Which biaxial strain in the (0001) plane gives NbWCN (P3m1) a density of 11.630 g/cm³? The tolerance is 0.020 g/cm³. Runs with PBE in VASP settle this. The permitted settings are 0, +0.75, +1.5 and +2.25 %. Runs at other settings are not possible.

Run one is at +1.5 %. It gives 11.359 g/cm³. The value so far is too low. It is known that stretching a crystal usually lowers its density. The next setting is chosen on the side this points to. That setting is +0.75 %. It gives 11.500 g/cm³. Drawing a straight line through the last two results gives about +0.06 %. The closest setting available is 0 %. It yields 11.642 g/cm³. This is close enough to the target. No further runs are needed.

Every run is listed in the table that follows. The rows keep the order in which the runs were made.

| strain (%) | density (g/cm³) |
|---|---|
| 1.5 | 11.359 |
| 0.75 | 11.500 |
| 0 | 11.642 |